## Finding the share of In replaced by Al that gives In2O3 (Pbcn) a chosen density

We ask at which share of In replaced by Al the density of In2O3 (Pbcn) reaches 5.2 g/cm³ within 0.2 g/cm³, and answer this with PBEsol calculations in VASP 6.6.1. We compute this quantity only at 0, 12.5, 62.5, 75 and 100 %.

Starting at 0 %, we obtain a value of 7.4 g/cm³. Because the first run sits at an extreme setting and its value exceeds the target, every remaining candidate lies on one side. The next run uses 12.5 % and yields 7.2 g/cm³.

The last step goes the right way but not far enough, so we continue to 62.5 %, which gives 5.8 g/cm³. Drawing a straight line through the two latest results places the target at about 84 %. At the nearest setting, 75 %, we find 5.3 g/cm³. With this value inside the tolerance around the target of 5.2 g/cm³, the search concludes.